### Lattice parameter a of Cs2CdPbCl6 (P4/mmm) as a function of share of Cl replaced by Br

PBE calculations in VASP locate the share of Cl replaced by Br that gives Cs2CdPbCl6 (P4/mmm) a lattice parameter a of 7.774 Å, within 0.004 Å. We can run calculations only at 0, 33.3, 50, 83.3 and 100 %.

We start at 83.3 % and obtain 8.149 Å. With the value too high and only one run done, we test 50 % to find the direction. It returns 7.953 Å. The linear estimate from the last two runs puts the target near 20 %. We run the closest setting, 33.3 %, and get 7.781 Å. Progress is in the right direction but insufficient, so we push on to 0 %. This gives 7.772 Å. That meets the target of 7.774 Å within the tolerance, and the search stops. Interpolation places exactly 7.774 Å at about 7.4 %.